**Control of mean nearest-neighbour distance in CdP2 (I4_122) by shear strain between [110] and [001]**

For CdP2 (I4_122), we seek the shear strain between [110] and [001] that yields a mean nearest-neighbour distance of 2.337 Å to within 0.001 Å, by means of r2SCAN calculations in VASP 6.6.1. The search is restricted to the discrete settings 0, +1.5, +3 and +4.5 %.

An initial run at 0 % yields 2.344 Å. The starting setting lay at the end of the available range and produced a value that was too high. Only settings on one side are thus admissible, and +3 %, tested next, gives 2.337 Å. The result agrees with 2.337 Å to within the tolerance, so the search ends here, after two runs in total.